Calculations with PET-OMat-S in UPET are used to find out which pressure brings the density of SnPb (I-4m2) to 9.45 g/cm³, to within 0.03 g/cm³. Only a fixed set of settings is available for the runs, namely 0, 1, 2 and 4 GPa.

Starting at 0 GPa, the calculated value is 8.82 g/cm³. The current result is too low. From physics it is known that pressure raises the density. Following this, the next run used 2 GPa and gave 9.12 g/cm³. From the last two runs, a straight line would reach the target near 4.2 GPa. Since the nearest available setting is 4 GPa, the next run uses it and gives 9.46 g/cm³. This result is close enough to the target of 9.45 g/cm³, and the search stops after three runs.